## TaC (rock salt): the pressure required for a given lattice parameter a

Calculations with TPSS in VASP were used to find the pressure at which TaC (rock salt) has a lattice parameter a of 4.474 Å, within 0.002 Å. The settings at which runs are possible are limited to 0, 2.5, 5 and 7.5 GPa.

A value of 4.462 Å was obtained from the first run, at 2.5 GPa. So far the value is too low. The next setting, 0 GPa, was picked on the side indicated by the fact that pressure usually shortens the lattice parameters, and it gave 4.473 Å. This agrees with the target of 4.474 Å within the tolerance. In total, two runs were made.